# Finding the biaxial strain in the (001) plane that gives TiNiSn (half-Heusler) the wanted mean nearest-neighbour distance

Problem: at which biaxial strain in the (001) plane does the mean nearest-neighbour distance of TiNiSn (half-Heusler) reach 2.6014 Å, to within 0.0020 Å? We answer this with rev-vdW-DF2 calculations in CP2K 2026.2. Keep in mind that calculations are available only at 0, +0.75, +1.5 and +2.25 %, so the answer has to be one of these settings.

The first run, at +2.25 %, gives 2.6057 Å. So far the result is too high. Recall that stretching a crystal usually moves its atoms apart. Following that, we try +0.75 % next and obtain 2.5877 Å. The results at +0.75 % and +2.25 % lie on either side of the target. A run at +1.5 %, between the two, gives 2.5966 Å. Neither +1.5 % nor +2.25 % gives a result within the tolerance, although the target of 2.6014 Å lies between them and they are adjacent settings. The closest result is the one for +2.25 %, namely 2.6057 Å. A straight-line estimate between the two places the target at about +1.90 %.